### Locating the strain along [010] under uniaxial stress at which Zn3TeSeS (Imm2) attains a given volume per atom

For Zn3TeSeS (Imm2), the strain along [010] under uniaxial stress is sought at which the volume per atom equals 23.110 Å³ to within 0.030 Å³. The calculations employ PET-MAD-S 1.6 and were run in UPET. It should be noted that results can be obtained only at -3, -1.5, 0, +1.5 and +3 %.

The initial run was made at 0 % and produced 23.456 Å³. It is established that stretching a crystal usually gives it more volume. Given that the value so far is too high, the next setting to examine is -3 %, and its result is 23.130 Å³. This lies within the tolerance of the target, and the search is concluded after two runs.